## Worked exercise: searching films with (001) faces that contain platinum for a given density of states near the Fermi level

Problem: among 11 films with (001) faces that contain platinum, find one with a density of states near the Fermi level within 0.060 states/eV per atom of 1.969 states/eV per atom. Method: PBE, in GPAW, calculating one candidate after another.

Earlier calculations give the mean nearest-neighbour distance of each candidate, listed in the table below.

| candidate | crystal structure | film | mean nearest-neighbour distance (Å) |
|---|---|---|---|
| PtSi(001) | Pnma | 12.0 Å | 2.4270 |
| Al2CuAgPt(001) | – | 9 Å, Pt at the surface | 2.5114 |
| Zr2NiPt(001) | – | 8 Å, Pt at the surface | 2.6734 |
| TiAl3Pt(001) | – | 10 Å, Pt at the surface | 2.6208 |
| BaPtGe(001) | P2_13 | 13.7 Å | 2.6877 |
| PtGe(001) | Pnma | 9.3 Å | 2.5096 |
| V3Ni2Pt4(001) | – | 13 Å, Ni at the surface | 2.6126 |
| VPt2(001) | Immm | 12.6 Å | 2.7029 |
| PtBiTe(001) | P2_13 | 10.1 Å | 2.7286 |
| Pd3Pt2(001) | – | 10 Å, Pt at the surface | 2.7639 |
| Pt(001) | fcc | 13.9 Å | 2.7844 |

Among films with (001) faces that contain platinum, a larger mean nearest-neighbour distance mostly goes with a higher density of states near the Fermi level, according to earlier results. This helps us choose the next candidate.

1. Starting with V3Ni2Pt4(001), we find a density of states near the Fermi level of 1.190 states/eV per atom.
2. This is too low, so we turn to a crystal with a larger mean nearest-neighbour distance: PtBiTe(001), with 2.7286 Å. It gives 0.428 states/eV per atom.
3. For PtBiTe(001) the result moved the wrong way. The mean nearest-neighbour distance is a useful guide but not a complete one, so we continue. We are below the target, so we move to Pt(001), with a larger mean nearest-neighbour distance of 2.7844 Å. Its result is 1.983 states/eV per atom.

This is the crystal we were looking for, so the search ends after three runs.